At which biaxial strain in the (10-10) plane does the isotopically pure lattice thermal conductivity at 300 K of SiC (P6_3mc) hit 482.2 W/(m K), within 6.0 W/(m K)? We find out by running r2SCAN calculations in VASP 6.6.1. We can run the calculations at -1, -0.5, 0, +0.5 and +1 % and at no other settings.

Our first run is at +0.5 %. It comes out at 420.0 W/(m K). That is too low, and one run does not show which way to move, so the second run goes at 0 %. It gives 455.3 W/(m K).

From the last two runs, a linear estimate lands at about -0.38 %. The closest setting we can use is -0.5 %. Result: 480.9 W/(m K). Close enough to the target of 482.2 W/(m K), so we are done after three runs.